This section looks for a net spin moment per atom of 1.06 μB among 11 crystals of space group R3, with a tolerance of 0.05 μB. Calculations use PBE in FLEUR MaX-R8.1 and are done one by one. Relaxation of the structures was done earlier with PBEsol, not with the method used here. The following table gives the density of states near the Fermi level of every candidate. The values come from earlier calculations.

```
candidate	DOS within 0.2 eV of the Fermi level (states/eV per atom)
Fe4Si3Sn	0.845
TiFe2BiO6	0.735
Fe4Si3Pb	0.831
Co3Ni3Pd	1.030
Fe3PdPt3	0.851
Fe3PdIr3	1.223
Fe3RuPb4	0.614
Co3RuSi4	0.556
Co3PdPt3	1.009
Fe3RuSn4	0.929
Fe3Co3Pd	0.829
```

The choice is guided by earlier results for crystals of space group R3. In these, the net spin moment per atom is mostly larger where the density of states near the Fermi level is higher. A first calculation on Fe3RuSn4 gives 0.58 μB. To bring the value up, a crystal with a higher density of states near the Fermi level is chosen. This is Co3Ni3Pd (1.030 states/eV per atom), which gives 1.05 μB. This crystal is the one that was looked for.